At what biaxial strain in the (0001) plane does the strain normal to the plane of CaSnBi2O6 (R-3) come to -0.6 %, within 0.1 %? Calculations with MACE-MPA-0+D3(BJ) in MACE answer this. The available settings are limited to -1.5, -0.75, +0.75 and +1.5 %.

The first calculation is done at -0.75 %. It comes out at 0.4 %. Our current value is too high, and a crystal that is stretched in a plane usually gets thinner across it. The search therefore moves to +0.75 %, which gives -0.3 %.

The last two runs, joined by a straight line, put the target at roughly +1.39 %. At +1.5 %, the closest setting to that, the result is -0.6 %. This is close enough to the target, and no further runs are needed.